We look for the pressure at which the volume per atom of SrZrAl2O6 (I-42m) reaches 9.98 Å³, within 0.02 Å³, using PBEsol in Quantum ESPRESSO. Runs can only be done at 0, 2.5, 5 and 10 GPa.

The first run, at 0 GPa, gives 10.11 Å³. The value so far is too high. Since pressure lowers the volume per atom, the next run uses 5 GPa, which gives 9.86 Å³. Drawing a straight line through the last two points puts the target near 2.6 GPa. We run the closest available setting, 2.5 GPa, and get 9.98 Å³. Since this falls within the tolerance, no further run is needed.